I sought the biaxial strain in the (001) plane at which the mean nearest-neighbour distance of AlGa4Sb2As3 (Cm) reaches 2.5337 Å within 0.0020 Å, using PBE calculations in VASP 6.6.1. Calculations can be carried out only at the following settings: -1.6, -0.8, 0, +0.8 and +1.6 %.

The first run, at 0 %, gave 2.5258 Å.

Given that stretching a crystal usually moves its atoms apart, and that the value so far was too low, the appropriate next setting was +1.6 %. At this setting I found 2.5410 Å.

The last two runs, joined by a straight line, point to about +0.83 %. At +0.8 %, the closest available setting, I obtained 2.5334 Å.

This is close enough to 2.5337 Å to fall within the tolerance, so no further runs were needed.